At which share of K replaced by Na does the lattice parameter a of KAu2 (P6_3/mmc) reach 5.658 Å? A deviation of 0.008 Å is allowed. The runs use PBE in GPAW 26.7.0. The settings at which a calculation may be performed are restricted to 0, 25, 50, 75 and 100 %.

A first calculation at 100 % gives 5.627 Å. The first value was too low. It came from a setting at the end of the range. Every other setting lies on the same side. We try 75 % and get 5.663 Å. The target is 5.658 Å, and this is within the tolerance. We stop here.